To locate the biaxial strain in its plane giving a film height of 2.86 Å (within 0.01 Å) for TiSnS4 (single layer), a series of PBE calculations was run in SIESTA 5.4.2. The grid of settings comprised 0, +1.2, +2.4 and +4.8 % only.

The first run, at +4.8 %, gave 2.80 Å. The starting run was made at the end of the available range, and its value was too low. Only settings on one side were left, and +1.2 % was tried next. It gave 2.90 Å. A straight line through the last two runs reached the target at about +2.6 %. The nearest available setting was +2.4 %, which gave 2.87 Å. This lay close enough to the target of 2.86 Å, and the search stopped after three runs.